The target was a band gap of 0.69 eV, within 0.09 eV, among 14 crystals that contain selenium. Calculations used LDA in GPAW, one candidate at a time. Before these calculations, the structures were relaxed with r2SCAN.

The candidates and their known mean atomic masses are listed below.

```
candidate    structure  mean atomic mass (u)
NaH3SeO5            Cc                  18.5
MgSnTeSe          Ima2                  87.4
Pb4SeS3           Pmmm                 125.5
Sr2SeS            R-3m                  71.6
AlCd2AgSe4        Pmm2                  84.4
AlCuSe2          P-4m2                  62.1
ZnCd3Se4          P2_1                  89.8
Ge4Sn3Te6Se         Cm                 106.5
Mg5Hg3SeS7        P3m1                  64.2
SeO3              R-3c                  31.7
Ge4TeSe3          Cmmm                  81.9
Cd3Se2S           Immm                  87.9
Sn8SeS7           P2/m                  78.3
Ge3Se2S           Immm                  68.0
```

Among crystals that contain selenium, a higher mean atomic mass had mostly gone with a smaller band gap in earlier results. The search used this as a guide, within crystals that contain selenium only. The search began with Ge4Sn3Te6Se, which gave 0.36 eV. Too low. A lower mean atomic mass was sought, and ZnCd3Se4, at 89.8 u, gave 0.44 eV. A straight line through the last two results put the target at a mean atomic mass of about 37.6 u. Of the remaining candidates, SeO3 came nearest (31.7 u) and gave 0.82 eV. A linear estimate from the last two results placed the target near a mean atomic mass of 51.6 u. The closest candidate left was AlCuSe2, at 62.1 u, which gave 0.53 eV. The search ended without a match. Based on the results so far and the rule that guided the search, the wanted crystal was expected to have a mean atomic mass between 31.7 u and 62.1 u, but no untried candidate fell in that range. The closest result was that of SeO3, at 0.82 eV.